## Which of the crystals of space group Imma has the mean nearest-neighbour distance we want

Here's the question. We have 9 crystals of space group Imma. Which one has a mean nearest-neighbour distance of 1.8318 Å, within 0.0400 Å? We calculate the mean nearest-neighbour distance with PBEsol in CP2K, one candidate at a time.

First, the mean atomic mass. We already have it for all of them:

<table>
<tr><th>candidate</th><th>mean atomic mass (u)</th></tr>
<tr><td>TiSnSe4</td><td>80</td></tr>
<tr><td>MoSnSe4</td><td>88</td></tr>
<tr><td>HfSnTe4</td><td>135</td></tr>
<tr><td>LuAlO3</td><td>50</td></tr>
<tr><td>GeSnSe4</td><td>85</td></tr>
<tr><td>LaAlO3</td><td>43</td></tr>
<tr><td>ZrSnSe4</td><td>88</td></tr>
<tr><td>Si2GeN4</td><td>26</td></tr>
<tr><td>Sn</td><td>119</td></tr>
</table>

Earlier results on crystals of space group Imma tell us something. Mean atomic masses and mean nearest-neighbour distances mostly rise together there. A higher mean atomic mass points to a larger mean nearest-neighbour distance. That guides the search.

Let's begin with Sn. We get 3.0778 Å. Above target. Next is Si2GeN4, whose mean atomic mass is lower, at 26 u. We get 1.8386 Å. That is close enough to 1.8318 Å. We are done after two runs.